## Value of pressure giving a required maximum zone-centre phonon frequency without LO shift for Bi2Sb2Te3Se3 (Cm)

Sought: the pressure at which Bi2Sb2Te3Se3 (Cm) has a maximum zone-centre phonon frequency without LO shift of 194.4 cm⁻¹, within 0.6 cm⁻¹. Calculated with PET-MAD-S 1.6+D3(BJ) in UPET 0.3.1. The available settings are limited to 0, 1.5, 3 and 4.5 GPa.

The first run, at 0 GPa, gives 189.9 cm⁻¹.

Because the first run, at the end of the range, already came out too low, the search moves to the remaining side and continues with 3 GPa: 197.7 cm⁻¹.

A linear estimate through the last two results gives about 1.7 GPa. Nearest available is 1.5 GPa: 194.0 cm⁻¹.

The result is within the tolerance, and the search stops.